This section determines the strain along [010] under uniaxial stress at which the mean nearest-neighbour distance of ZrTaWSi6 (P2) reaches 2.544 Å, within 0.002 Å. The question is answered by calculations with PBEsol in VASP 6.6.1. Only the settings -1.5, -0.75, 0, +0.75 and +1.5 % are accessible to calculation.

A first calculation is carried out at 0 % and returns 2.557 Å. It is known that stretching a crystal usually moves its atoms apart. As the value at this stage is too high, the search proceeds to -1.5 %, which gives 2.533 Å. According to a linear estimate from the last two runs, the target lies at about -0.81 %. The calculation is carried out at -0.75 %, the nearest available setting, and produces 2.545 Å. With this result the target of 2.544 Å is met within the tolerance, and the search is complete.